## Finding the thickness of a film with (001) faces at which NaH (rock salt) reaches a target minimum direct gap

To locate the thickness of a film with (001) faces at which NaH (rock salt) attains a minimum direct gap of 4.38 eV within 0.03 eV, we performed r2SCAN calculations in GPAW at several settings. The setup permits computations at 7.2, 12, 16.8 and 21.5 Å, and no further settings are included in the series.

The first run, at 7.2 Å, gives 4.83 eV. The extreme setting used in the first run produced a value that was too high, which leaves only one side of the range open. The run with 12 Å follows and gives 4.54 eV.

The last step went in the right direction but not far enough, so we continue further to 16.8 Å, which gives 4.39 eV. That is close enough to the target, so the search stops at this point, having taken three runs.